We searched for the pressure that gave ScB2 (P6/mmm) a minimum optical phonon frequency of 444.4 cm⁻¹, within 1.0 cm⁻¹. The calculations used PET-MAD-S 1.6 in UPET. We could run the calculations at 0, 1.5, 3 and 6 GPa and at no other settings.

A first run at 1.5 GPa came out at 428.9 cm⁻¹.

The result fell short. We needed a second point, so we ran at 3 GPa. The value was 434.4 cm⁻¹.

The linear estimate from the last two runs was about 5.7 GPa. The nearest setting we could use was 6 GPa. There the value was 444.7 cm⁻¹.

The result was close enough to the target of 444.4 cm⁻¹. The search ended after three runs.